Searching crystals of space group I-4 that contain selenium for a target longitudinal speed of sound

Using GPAW 26.7.0 with PBEsol, we calculate the longitudinal speed of sound of 14 crystals of space group I-4 that contain selenium, one at a time, looking for a value of 2.11 km/s within 0.08 km/s.

The table below lists the mean atomic mass of each candidate, which is already known.

```json
[
  {"candidate": "Ga4Si2SeS", "mean atomic mass (u)": 55.8},
  {"candidate": "ZrSnSe4", "mean atomic mass (u)": 87.6},
  {"candidate": "Ga4SiGeSe2", "mean atomic mass (u)": 67.2},
  {"candidate": "NaGa2AgSe4", "mean atomic mass (u)": 73.3},
  {"candidate": "CaAl2Se4", "mean atomic mass (u)": 58.6},
  {"candidate": "GaCu2BSe4", "mean atomic mass (u)": 65.4},
  {"candidate": "LiZnPSe4", "mean atomic mass (u)": 59.9},
  {"candidate": "Al2CuAuSe4", "mean atomic mass (u)": 78.8},
  {"candidate": "HgAl2Se4", "mean atomic mass (u)": 81.5},
  {"candidate": "CaMgInAgSe4", "mean atomic mass (u)": 75.4},
  {"candidate": "Ga4Ge2SeS", "mean atomic mass (u)": 66.9},
  {"candidate": "Ga2CuAgSe4", "mean atomic mass (u)": 78.3},
  {"candidate": "Ga4SeC2S", "mean atomic mass (u)": 51.7},
  {"candidate": "ZnAlGaSe4", "mean atomic mass (u)": 68.3}
]
```

Earlier results for crystals of space group I-4 that contain selenium show that those with a higher mean atomic mass mostly have a lower longitudinal speed of sound, and we use this to guide the choice.

For GaCu2BSe4, the first candidate, the calculated longitudinal speed of sound is 4.86 km/s. To bring the value down, we pick a crystal with a higher mean atomic mass: ZrSnSe4, at 87.6 u. This gives 2.17 km/s. The target of 2.11 km/s is met within the tolerance, so this is the crystal we wanted.